# Finding the biaxial strain in the (010) plane that gives TaNb5C2N4 (C2/m) a target strain normal to the plane

The task is to find the biaxial strain in the (010) plane at which TaNb5C2N4 (C2/m) has a strain normal to the plane of 1.281 %, to within 0.100 %. The strain normal to the plane is calculated with PBE in VASP 6.6.1. We are restricted to runs at -1.6, -0.8, +0.8 and +1.6 %.

The search begins with a run at +0.8 %, which gives -0.586 %. It is known that a crystal that is stretched in a plane usually gets thinner across it. Since the value so far is too low, this points the search toward -0.8 %, and that setting gives 0.610 %.

From a straight line through the two latest points, the target should be near -1.70 %. At -1.6 %, the nearest possible setting, we get 1.241 %. This is within the tolerance of the target, so the search ends here.